The goal is the biaxial strain in the (001) plane at which InP (zinc blende) has a volume per atom of 26.61 Å³, to within 0.02 Å³. Each run uses CHGNet 0.3.0 in the chgnet package. The choice of setting is limited to -2, -1, 0, +1 and +2 %.

The first run, at -2 %, gives 26.14 Å³.

Current value: too low. Because stretching a crystal usually gives it more volume, we move to 0 %. Result: 26.43 Å³.

By a linear estimate, the target lies at about +1.2 %. The closest available setting is +1 %, and it gives 26.52 Å³.

A linear estimate from the last two points gives about +2.0 %. We run the closest available setting, +2 %, and get 26.60 Å³.

This meets the target, 26.61 Å³, within the tolerance. The search took four runs.